Dependence of the in-plane stress of TaCo3 (Cu3Au type) on biaxial strain in the (111) plane

This section determines the biaxial strain in the (111) plane at which the in-plane stress of TaCo3 (Cu3Au type) reaches 7.7 GPa, within 2.0 GPa. The question is answered by calculations with PBEsol in VASP 6.6.1. Calculations can be performed only at the following settings: -3, -1.5, +1.5 and +3 %.

The starting point is +3 %, which gives 15.0 GPa. The result so far is too high. The relation that more stretching needs more tensile stress determines the side on which the search continues, and the calculation at +1.5 % yields 8.2 GPa. This result meets the target of 7.7 GPa: at +1.5 %, the value is 8.2 GPa. The search required two runs in total.